# Picking one of the crystals of three elements by its minimum direct gap

The goal is to find which of 10 crystals of three elements has a minimum direct gap of 2.4 eV, within 0.1 eV. The minimum direct gap is calculated with PBE+D3(BJ) in the unnamed plane-wave code, one candidate at a time.

Earlier calculations give the volume per atom for every candidate. We collect them in the following table.

| candidate | volume per atom (Å³) |
|---|---|
| MgHfO3 (P4mm) | 13.8 |
| Al8Se5S3 (Pm) | 23.5 |
| WMoS4 (P-6m2) | 17.4 |
| WMoSe4 (P-6m2) | 19.8 |
| SnPbO3 (Cmcm) | 14.2 |
| Bi4Se3O3 (C2) | 22.7 |
| W2SeS3 (Pmm2) | 18.1 |
| MgSn5O6 (Cm) | 17.3 |
| LiHO (Cmcm) | 7.4 |
| Sn3Se4S2 (P-3m1) | 24.5 |

Among crystals of three elements, a larger volume per atom mostly goes with a smaller minimum direct gap. This is known from earlier results. It helps us choose the next candidate.

1. First, Sn3Se4S2 is calculated. The result is 0.9 eV.
2. The value lies below the target. A crystal with a smaller volume per atom is therefore next. This is MgSn5O6, at 17.3 Å³. The result is 1.3 eV.
3. This is too low. The next choice is MgHfO3, which has a smaller volume per atom of 13.8 Å³. Its result is 2.4 eV.

The target of 2.4 eV is met within the tolerance. The search over crystals took three runs.